## Choice of a crystal among crystals that contain antimony by formation energy

Of 14 crystals that contain antimony, one is sought whose formation energy comes to -0.5120 eV/atom, within 0.0200 eV/atom. Each candidate is calculated in turn with PET-OMat-S+D3(BJ) in UPET.

The following table lists the volume per atom for every candidate, taken from earlier calculations.

```
candidate         structure  volume per atom (Å³)
LiSbSe2            I4_1/amd                  22.0
GaSb               wurtzite                  28.8
SbSBr                  Pnma                  26.1
AlGaIn4Sb6               Cm                  32.9
Al2InSbP2              Imm2                  24.3
Ga4BiSb3                 Cc                  29.6
Al5Ga3Sb7As              P1                  28.2
Al3Ga3Sb3As2P          P31m                  25.2
VFeSb          half-Heusler                  15.6
Co2SbAsS2              P2_1                  15.0
Ga2SbAs               P-4m2                  25.8
Al2GaInSb2As2            Pm                  27.3
BiSbSeS2                R3m                  25.6
CdSnSbP                 R3m                  29.8
```

For crystals that contain antimony, earlier results link a larger volume per atom to a higher formation energy in most cases. The choice of the next candidate follows this trend. The search starts with CdSnSbP, which gives 0.0175 eV/atom. Since the value lies above the target, Co2SbAsS2 is chosen next for its smaller volume per atom of 15.0 Å³. It yields -0.5218 eV/atom. This is the crystal that was looked for, and the search stops here.